Among 8 crystals of space group Cmmm that contain nickel, a crystal with a density of states near the Fermi level of 0.920 states/eV per atom, within 0.030 states/eV per atom, was sought by calculating the density of states near the Fermi level of one candidate after another with LDA in SIESTA.

Each candidate's mean atomic mass, which is known in advance, appears in the following table.

| candidate | mean atomic mass (u) |
|---|---|
| Al4NiCuIr2 | 77 |
| Al4NiAgIr2 | 82 |
| Ni2Pt3Si3Ge2 | 93 |
| Al4CoNiIr2 | 76 |
| Fe4Co3Ni | 57 |
| Ni2PbO3 | 62 |
| Al4NiIr2Ru | 82 |
| Mn2FeNi3 | 57 |

The choice was guided by earlier results for crystals of space group Cmmm that contain nickel, in which a higher mean atomic mass usually accompanied a lower density of states near the Fermi level. The first candidate is Ni2Pt3Si3Ge2, whose density of states near the Fermi level comes out as 0.408 states/eV per atom. The value being too low, the search turns to Al4CoNiIr2, which has a lower mean atomic mass (76 u). Its calculated value is 0.395 states/eV per atom. Against the general tendency, Al4CoNiIr2 lies further from the target, indicating that other factors besides the mean atomic mass play a part. Since the value falls short of the target, the next candidate is Fe4Co3Ni, whose mean atomic mass is lower at 57 u. Its result is 0.927 states/eV per atom. Its result meets the target of 0.920 states/eV per atom within the tolerance, which identifies it as the crystal sought.